The question was which of 12 crystals that contain cobalt came to a volume per atom of 12.2 Å³, within 0.1 Å³. Candidates were calculated one after the other with PBEsol in VASP 6.6.1.

Listed below is the mean atomic mass of each candidate, known in advance.

| candidate | structure | mean atomic mass (u) |
|---|---|---|
| Na3CoF6 | Fm-3m | 24.19 |
| CoPt3Si2Ge2 | P4mm | 105.70 |
| CrInCoCu | P4mm | 72.32 |
| CoNi2Pd2 | R3m | 77.83 |
| Mn3Co2Ni4Pt3 | P2/m | 91.89 |
| CoCu | Pmmn | 61.24 |
| Al3CoAgPt | P4mm | 73.80 |
| TaCoRuMo | Pmmm | 109.23 |
| MnCo2 | Fmmm | 57.60 |
| Fe2CoNi | P4/mmm | 57.33 |
| Co2SiGe3 | Pn-3m | 60.64 |
| CoH2O2 | Cm | 18.59 |

Guide for the choice: in earlier results for crystals that contain cobalt, those with a higher mean atomic mass mostly also had a larger volume per atom.

The first crystal calculated was TaCoRuMo, with a result of 14.0 Å³.

Too high, so a crystal with a lower mean atomic mass was taken next: Mn3Co2Ni4Pt3 (mean atomic mass 91.89 u). It gave 12.2 Å³.

Its result lay within the tolerance, so this was the crystal looked for. The search ended after two runs.